The task is to find the biaxial strain in the (001) plane at which KTaO3 (cubic perovskite) has an in-plane stress of 7.9 GPa, within 1.0 GPa. The calculations are carried out with PBEsol in GPAW. Calculations are possible at -2.4, -1.2, +1.2 and +2.4 %, but not at any setting in between.

Starting at +2.4 %, we obtain 10.5 GPa. The current value is too high, and more stretching needs more tensile stress. This points towards -1.2 %, where the result is -6.5 GPa. With the target bracketed by the runs at -1.2 % and +2.4 %, the next choice is +1.2 %. This gives 5.7 GPa. The target of 7.9 GPa lies between the results for +1.2 % and +2.4 %, which are neighbouring settings, but neither result falls within the tolerance. The closer of the two is +1.2 %, with 5.7 GPa. A straight line between the two results would reach the target at about +1.8 %.